### Finding the biaxial strain in the (0001) plane that gives HfCdB2O6 (R-3) a chosen minimum direct gap

This search looks for the biaxial strain in the (0001) plane that gives HfCdB2O6 (R-3) a minimum direct gap of 4.30 eV, to within 0.03 eV. Each run is an optB88-vdW calculation in VASP. All structures were first relaxed with PBEsol. The values were then calculated on these structures. Runs can be made at 0, +0.8, +1.6 and +2.4 % only.

A first calculation at 0 % yields 4.64 eV. A result that is too high at an extreme setting leaves settings on one side only. The search therefore continued with +0.8 %. This run gave 4.53 eV. By a linear estimate, the target lies at about +2.47 %. The run is made at +2.4 %, the nearest possible setting. It yields 4.25 eV. The target lies between the results at +0.8 % and +2.4 %. The next run is at +1.6 %, between the two. It gives 4.39 eV. The search found no setting within the tolerance. The target of 4.30 eV falls between the results for +1.6 % and +2.4 %. No setting lies between these two. The best result is that for +2.4 %, 4.25 eV. A linear estimate puts the target at about +2.11 %.